Using PBE in GPAW, I searched for the pressure at which B2PN (P3m1) has a band gap of 0.477 eV, within 0.007 eV. Before the calculations, the crystal structures had been relaxed with r2SCAN. I can only run the calculation at the following settings: 0, 1.5, 3 and 4.5 GPa.

At 0 GPa, the first run gives 0.610 eV.

At the extreme setting used first, the result was too high. I therefore turned to the remaining side and ran 1.5 GPa, which gives 0.564 eV.

Drawing a straight line through the last two points puts the target at about 4.3 GPa. At 4.5 GPa, the closest available setting, the result is 0.473 eV.

I accepted this value, since it lies within the tolerance, and made no further runs.